Searching films that contain tungsten for one with the wanted surface energy

To find a crystal with a surface energy of 3.099 J/m² (within 0.080 J/m²) among 9 films that contain tungsten, I ran PET-MAD-S 1.6 calculations in UPET, one candidate after another.

The candidates' mean nearest-neighbour distances, from calculations done earlier, are set out in this table:

<table>
<tr><th>candidate</th><th>crystal structure</th><th>film</th><th>mean nearest-neighbour distance (Å)</th></tr>
<tr><td>TaNbWC3(010)</td><td>Imm2</td><td>6.7 Å</td><td>2.1371</td></tr>
<tr><td>W2SiGe3(010)</td><td>Amm2</td><td>7.0 Å</td><td>2.5885</td></tr>
<tr><td>TaNbVWO8(100)</td><td>Imm2</td><td>10.0 Å</td><td>1.9062</td></tr>
<tr><td>RuWO4(100)</td><td>Cmmm</td><td>10.2 Å</td><td>1.9080</td></tr>
<tr><td>NbW3(010)</td><td>Cmmm</td><td>4.5 Å</td><td>2.6081</td></tr>
<tr><td>W2Mo(110)</td><td>Cmme</td><td>3.8 Å</td><td>2.4618</td></tr>
<tr><td>WMo(100)</td><td>C2/m</td><td>8.9 Å</td><td>2.6595</td></tr>
<tr><td>VW3(010)</td><td>Cmmm</td><td>11.1 Å</td><td>2.6416</td></tr>
<tr><td>WSiGe(110)</td><td>I4mm</td><td>7.0 Å</td><td>2.5717</td></tr>
</table>

Earlier results for films that contain tungsten show that those with a larger mean nearest-neighbour distance mostly have a higher surface energy, and I used that to guide the choice.

I started with WMo(100), which came out at 3.255 J/m². With the result too high, I turned to NbW3(010), which has a smaller mean nearest-neighbour distance (2.6081 Å), and obtained 3.134 J/m². With 3.134 J/m², NbW3(010) is within range of 3.099 J/m², which ended the search after two runs.